The question is at which pressure the change in volume per atom of InPbTe (R-3m) reaches -4.934 %, within 0.500 %. Calculations with rev-vdW-DF2 in VASP are used to answer it. The accessible settings are limited to 1.5, 3, 4.5 and 6 GPa, and the answer is therefore confined to these values.

At 4.5 GPa, the result was -12.495 %. As the value is too low and the direction is not yet known, a second point was calculated at 6 GPa. The result was -16.156 %. The last two results, joined by a straight line, indicate roughly 1.4 GPa. At 1.5 GPa, the closest setting, the result was -5.248 %. This result falls within the accepted tolerance around the target of -4.934 %. No further setting was tested.